For TiO2 (P4_2/mnm), which strain along [100] under uniaxial stress gives a transverse strain of 0.389 %, within 0.080 %? We answer this with calculations in LAMMPS 22 Jul 2025, using Buckingham. The choice of settings is limited to -2, -1, +1 and +2 %, and no further values can be calculated.

We begin at -2 %, which gives 0.779 %. As things stand the result is too high. We know that a crystal that is stretched in one direction usually shrinks across it, and this points towards -1 %. That setting gives 0.388 %. The result falls within the tolerance, so no further runs are needed. In all, two runs were made.